# Search over biaxial strain in the (10-10) plane for a target volume per atom of La5Sn3 (P6_3/mcm)

At which biaxial strain in the (10-10) plane does the volume per atom of La5Sn3 (P6_3/mcm) come to 35.08 Å³, within 0.06 Å³? I used MACE-MPA-0 calculations in MACE 0.3.16 to find out. The answer has to come from runs at 0, +1, +2 and +3 %, as I cannot run at any other setting.

At 0 %, the first run gives 33.86 Å³.

The current value is too low. From physics, stretching a crystal usually gives it more volume. The next setting is therefore +2 %, and there the value is 34.64 Å³.

The linear estimate from the last two runs is about +3.1 %. I used +3 %, the nearest setting available, and it gives 35.09 Å³.

That result lies close enough to the target of 35.08 Å³, and the search stops after three runs.